The minimum direct gap of AlGa2InO6 (Cm) is to be brought to 2.09 eV, within 0.01 eV, by choosing the biaxial strain in the (100) plane. The calculations use VASP 6.6.1 with PBE. Calculations can be done at 0, +0.5, +1 and +1.5 % and at no other setting.

A first calculation at +1 % yields 2.11 eV.

This is too high, and one run does not show which way to go, so a second run is made at +1.5 %. It gives 2.08 eV. This agrees with 2.09 eV to within the tolerance, and the search is complete.